For 11 sheets that contain titanium, the question is which one has an energy above the bulk of 0.30 J/m², give or take 0.01 J/m². The energy above the bulk of each candidate is calculated in turn with PET-OMat-S+D3(BJ) in UPET.

Earlier calculations give the layer spacing for every candidate, as listed here.

| candidate | form | layer spacing (Å) |
|---|---|---|
| HfTiS4 | 2 layers | 5.665 |
| Hf2TiSnS8 | 2 layers | 5.723 |
| TiGeTe6 | 2 layers | 6.659 |
| Ti4BrN4Cl3 | 2 layers | 7.898 |
| TiSn3SeS7 | 2 layers | 5.798 |
| ZrTi3N4Cl4 | 2 layers | 7.816 |
| TiPBr | 5 layers | 5.925 |
| TiSn2S6 | 2 layers | 5.733 |
| Zr3TiSe8 | 2 layers | 7.624 |
| TiBrN | 2 layers | 8.251 |
| Hf2TiS6 | 2 layers | 5.711 |

The choice of candidates follows a pattern seen in earlier results for sheets that contain titanium: a larger layer spacing mostly comes with a lower energy above the bulk. First in line is TiSn2S6, with an energy above the bulk of 0.37 J/m². With the result too high, TiGeTe6 follows, having a larger layer spacing of 6.659 Å. It gives 0.45 J/m². The result for TiGeTe6 moved away from the target, against the rule of thumb, so layer spacing is not all that counts. The search goes on. Since the value is above the target, a candidate with a larger layer spacing is chosen: TiBrN, at 8.251 Å. Its result is 0.29 J/m². This crystal is the one that was looked for, found after three runs.